This brief searches 10 crystals that contain oxygen for a volume per atom of 10.667 Å³ within 0.100 Å³. Candidates are calculated one by one with PBE+U in SIESTA.

The mean atomic mass of each candidate is already known and is listed below.

```
candidate	mean atomic mass (u)
TiRuO3 (Cc)	39.4
Ba2TiSnO6 (Fm-3m)	53.7
Mg2TiGeO6 (R3)	26.5
Ba3Ti2SnO9 (P4/mmm)	51.4
BaSrZrTiO6 (Pmmm)	46.0
MgGeO3 (R-3)	29.0
Ba3Ti2SnO9 (Cmmm)	51.4
CuAg3O2 (R-3m)	69.9
Sr3Ti2SnO9 (P4/mmm)	41.4
MgTiO3 (R3c)	24.0
```

Earlier results suggest that, within crystals that contain oxygen, the volume per atom is mostly larger where the mean atomic mass is higher. This informs the next choice.

1. Candidate one is CuAg3O2: 17.469 Å³.
2. That is too high. The next candidate has a lower mean atomic mass: MgGeO3 (29.0 u), which gives 10.324 Å³.
3. Below target. Next is TiRuO3, whose mean atomic mass is higher, at 39.4 u. It returns 10.608 Å³.

The search ends with this crystal, which meets the target after three runs.